Using PET-OMat-S in UPET, I calculate the density of 10 crystals that contain silicon one by one until one comes to 11.02 g/cm³, within 0.30 g/cm³.

For each candidate I already have the mean atomic mass, shown in the table below.

| candidate | mean atomic mass (u) |
|---|---|
| TaNiSi2 (Pmn2_1) | 74.0 |
| CoNi4Si10 (Immm) | 38.3 |
| Ti2CoNiSi2 (Pmn2_1) | 44.9 |
| Ti3Co3SiGe2 (P-6) | 54.9 |
| SrAuSi3 (I4mm) | 73.8 |
| Pd2Pt4Si3 (Amm2) | 119.7 |
| TaSiC2 (Pm) | 58.3 |
| V2Co4SiGe3 (Amm2) | 58.4 |
| SiO2 (R32) | 20.0 |
| WMoSi (P3m1) | 102.6 |

In earlier results for crystals that contain silicon, the mean atomic mass and the density mostly rise together: a higher mean atomic mass usually means a higher density. I let this guide the search.

1. My first calculation is for CoNi4Si10, which gives 4.84 g/cm³.
2. Since the value is too low, I move to WMoSi, whose mean atomic mass is higher at 102.6 u. The result is 11.20 g/cm³.

This is the crystal I was after, which ends the search.